Which biaxial strain in the (0001) plane brings Si3GeSnC3 (P3m1) to the wanted volume per atom?

We calculate the volume per atom of Si3GeSnC3 (P3m1) with PBEsol in VASP at several values of the biaxial strain in the (0001) plane, and stop when it reaches 14.216 Å³ within 0.050 Å³. At present the workflow accepts just the settings -1.5, 0, +1.5 and +3 %.

The first result is 14.530 Å³, at +3 %. The current value is too high, and stretching a crystal usually gives it more volume. The next run therefore uses 0 % and returns 13.890 Å³. Drawing a straight line through the last two results, we expect the target at about +1.5 %. The closest setting we can use is +1.5 %, which gives 14.189 Å³. That meets the tolerance, and the search for 14.216 Å³ ends here.